Here the goal is a maximum atomic spin moment of 3.0 μB, to within 0.1 μB, and the candidates are 9 crystals of the CsCl type. Using AM05 in SIESTA 5.4.2, we calculate them one at a time.

Earlier calculations already give the mean nearest-neighbour distance of each candidate, as listed below.

| candidate | mean nearest-neighbour distance (Å) |
|---|---|
| CoMo | 2.563 |
| FePt | 2.610 |
| FeNi | 2.430 |
| CoSi | 2.382 |
| MgMn | 2.768 |
| MnAu | 2.718 |
| VFe | 2.460 |
| FePd | 2.595 |
| CoNi | 2.396 |

Past results for crystals of the CsCl type point the way, since a larger mean nearest-neighbour distance in these crystals has mostly come with a larger maximum atomic spin moment.

We start with CoSi, which comes out at 0.4 μB.

The result is below the target, so we turn to a crystal with a larger mean nearest-neighbour distance, namely MnAu (2.718 Å), which gives 3.7 μB.

The last two results, joined by a straight line, reach the target at a mean nearest-neighbour distance of about 2.647 Å. Among the remaining crystals, FePt is nearest with 2.610 Å, giving 3.0 μB.

This is the crystal we were looking for.